Finding the pressure that gives AlH3 (R-3c) a wanted lattice parameter c

For AlH3 (R-3c), we look for the pressure that brings the lattice parameter c to 11.752 Å, within 0.007 Å. Each setting is calculated with PET-MAD-S 1.6+D3(BJ), using UPET. The available settings are 0, 1.5, 3 and 4.5 GPa. Runs at other values are not possible.

Starting at 4.5 GPa, the value comes out as 11.610 Å. Current value: too low. Because pressure usually shortens the lattice parameters, the search moves toward 3 GPa. Result: 11.646 Å.

That moved toward the target without reaching it. Going further, to 1.5 GPa, gives 11.690 Å. Drawing a straight line through the last two points puts the target near −0.6 GPa. We run at 0 GPa, the closest setting, and get 11.752 Å. With this, the target 11.752 Å is met within the tolerance. The search is complete.